Which share of Si replaced by Sn gives the wanted lattice parameter a for SiO2 (P6_322)

This search looks for the share of Si replaced by Sn that gives SiO2 (P6_322) a lattice parameter a of 5.1803 Å. The tolerance is 0.0300 Å. Each run uses r2SCAN in VASP 6.6.1. Settings are fixed in advance. They are 0, 25, 50, 75 and 100 %, and runs are possible at these only.

At 100 %, the first calculation gives 5.7103 Å. The first run used the setting at one end of the range. Its value was too high. Only settings on one side remain. The next run uses 75 %. It gives 5.4938 Å.

A straight line through the last two runs reaches the target at about 39 %. The nearest available setting is 50 %. It gives 5.3269 Å. A linear estimate from the last two runs points to about 28 %. The closest setting that can be used is 25 %. The result there is 5.1884 Å. This is within the tolerance. The search ends.

The table lists all runs described above. They appear in the order they were made.

```
share replaced (%),a (Å)
100,5.7103
75,5.4938
50,5.3269
25,5.1884
```